Which of 13 crystals of 5 elements had a band gap of 1.35 eV, within 0.10 eV? The band gap was calculated for one candidate at a time with optB88-vdW in CP2K. The known mean atomic mass of the candidates is shown in the following table.

| candidate | structure | mean atomic mass (u) |
|---|---|---|
| Ti2W2Te6SeS | Pm | 112 |
| Hf2Ti2Br3N4Cl | Pm | 65 |
| CaLuScTe2Se2 | P2/m | 96 |
| Ga5SbAsPN2 | Cm | 60 |
| BaSrZrHfO6 | Pmmm | 59 |
| HfPt2TeSeS4 | Cm | 100 |
| ZrSiGe3SnN8 | Pm | 41 |
| CaYScTe2Se2 | P2/m | 84 |
| Zr3NbWMoN6 | Cm | 61 |
| HfTiBrN2Cl | Pm | 62 |
| BaCaZrHfO6 | Pmmm | 54 |
| Ni2PdPtSiGe3 | Pm | 83 |
| HfSiGe3SnN8 | Pm | 47 |

For crystals of 5 elements, earlier results suggested that a higher mean atomic mass usually meant a smaller band gap, so the search followed that lead.

The calculation for CaYScTe2Se2, the first candidate, gave 0.65 eV. That was too low, so the next candidate had a lower mean atomic mass: Hf2Ti2Br3N4Cl, with 65 u. It gave 1.22 eV. Fitting a straight line to the two latest results gave a mean atomic mass of about 61 u. The nearest remaining candidate, Zr3NbWMoN6 with 61 u, yielded 0.00 eV. Contrary to the rule of thumb, Zr3NbWMoN6 took the value further from the target. The mean atomic mass alone did not decide the outcome, and the search continued. With the result too low, the next pick was ZrSiGe3SnN8, whose mean atomic mass was lower at 41 u. It gave 1.34 eV. With that result, the search had found its crystal after four runs.